For NbB2 (P6/mmm), which pressure gives a basal-plane thermal expansion coefficient at 300 K of 1.8 ×10⁻⁶/K, within 0.3 ×10⁻⁶/K? We answer this with calculations in UPET, using PET-OMAD-S. The choice of settings is limited to 0, 2, 4, 6 and 8 GPa, and no further values can be calculated.

At 0 GPa, the starting point, the result is -4.1 ×10⁻⁶/K. With the first run already at an end of the range and its value too low, there was just one direction left to go. Moving that way to 2 GPa gave -2.7 ×10⁻⁶/K. The last two points, joined by a straight line, reach the target at about 8.4 GPa. The closest available setting, 8 GPa, gives 2.8 ×10⁻⁶/K. A linear estimate from the last two runs puts the target at roughly 6.9 GPa. We therefore run at 6 GPa, the closest available setting, and obtain 1.8 ×10⁻⁶/K. Since this is close enough to 1.8 ×10⁻⁶/K, the search ends at this point.